Which of 10 crystals of space group Cmmm has a mean nearest-neighbour distance of 2.804 Å, within 0.030 Å? The mean nearest-neighbour distance is calculated with PBEsol in VASP 6.6.1, one candidate at a time. Listed below: the known mean atomic mass of all candidates.

```
candidate    mean atomic mass (u)
V5Si                         47.1
YGa3Ni                       71.4
NbW3Si8                      72.4
MgCd3Se4                     84.7
W2MoS3O6                     54.7
AlGe                         49.8
CoNi4PdSi12                  41.0
TiMo7                        89.9
CaGe2                        61.8
Li3TaNb2O9                   35.4
```

The choice is guided by earlier results for crystals of space group Cmmm: where the mean atomic mass is higher, the mean nearest-neighbour distance is mostly larger too. Starting with V5Si gives 2.523 Å. That is too low, so a crystal with a higher mean atomic mass is next: CaGe2, whose mean atomic mass is 61.8 u. It gives 2.657 Å. Drawing a straight line through the last two points suggests a mean atomic mass of roughly 77.9 u, so NbW3Si8 (72.4 u) is next. It gives 2.616 Å. The result for NbW3Si8 moved away from the target, against the rule of thumb, so mean atomic mass is not all that counts. The search goes on. Since the result falls short of the target, MgCd3Se4 follows, with a higher mean atomic mass of 84.7 u, and yields 2.783 Å. This crystal is the one sought, matching 2.804 Å. The search ends after four runs.